Going through crystals that contain yttrium to match an elastic constant C13

Here we have 11 crystals that contain yttrium, and we want the one whose elastic constant C13 is 142.44 GPa, give or take 2.00 GPa. The elastic constant C13 of each candidate gets calculated with PBE in the unnamed code, one after the other.

The table below lists the mean nearest-neighbour distance of each candidate, known from earlier calculations.

| candidate | structure | mean nearest-neighbour distance (Å) |
|---|---|---|
| Y2GaN3 | P3m1 | 2.12 |
| Y2Al8Co | P4/mmm | 2.75 |
| YScInN3 | P3m1 | 2.33 |
| YAlInN3 | P3m1 | 2.26 |
| La2YAl3O9 | P-3m1 | 2.04 |
| YIn2N3 | P-3m1 | 2.39 |
| YGa2N3 | P-3m1 | 2.23 |
| YAl2N3 | P-3m1 | 2.16 |
| YSc2InN4 | R3m | 2.31 |
| LuYAl2O6 | P-3m1 | 1.94 |
| YScSi | I4/mmm | 2.93 |

Earlier results for crystals that contain yttrium show that those with a larger mean nearest-neighbour distance mostly have a lower elastic constant C13, so we use that to choose.

We start with YGa2N3, whose elastic constant C13 comes out as 81.60 GPa.

The result lies below the target. The next candidate therefore has a smaller mean nearest-neighbour distance, namely LuYAl2O6 at 1.94 Å, and gives 143.38 GPa.

Here we have it: this crystal is the one we wanted.